Which of the crystals of space group P1 that contain oxygen has the wanted band gap

The search covers 10 crystals of space group P1 that contain oxygen and seeks a band gap of 4.32 eV, within 0.07 eV. Each step is one LDA calculation in SIESTA. The crystal structures were relaxed beforehand with PBE. The table lists the known mean atomic mass of each candidate.

\begin{tabular}{lr}
\hline
candidate & mean atomic mass (u) \\
\hline
TiSi2GeN4O2 & 26 \\
ScAlGa6O12 & 34 \\
YAl6InO12 & 28 \\
Ga3In5O12 & 49 \\
Na7LiB4O10 & 17 \\
Na2Li2B2O5 & 15 \\
SiGe3N4O2 & 33 \\
Si3GeN4O2 & 24 \\
TaAlO4 & 45 \\
NaLi7B4O10 & 12 \\
\hline
\end{tabular}

Guide: among crystals of space group P1 that contain oxygen, earlier results link a higher mean atomic mass with a smaller band gap in most cases.

The first candidate is Na7LiB4O10. Its band gap comes out as 3.48 eV. The value falls short of the target, so the choice moves to a lower mean atomic mass. NaLi7B4O10 (12 u) gives 4.28 eV. This matches the target of 4.32 eV, so this crystal is the one sought. The search ends after two runs.